Tuning the effective electron mass of Mo2SeS3 (single layer) by biaxial strain in its plane

Calculations with PBEsol in VASP determine the biaxial strain in its plane at which the effective electron mass of Mo2SeS3 (single layer) comes to 0.479 mₑ, within 0.005 mₑ. Runs are available only at 0, +0.5, +1 and +2 %.

The run at +1 % comes first and gives 0.458 mₑ. Too low, but the direction is not yet known, so the next run is at +0.5 %. It gives 0.477 mₑ. The target of 0.479 mₑ is met within the tolerance, and the search is complete.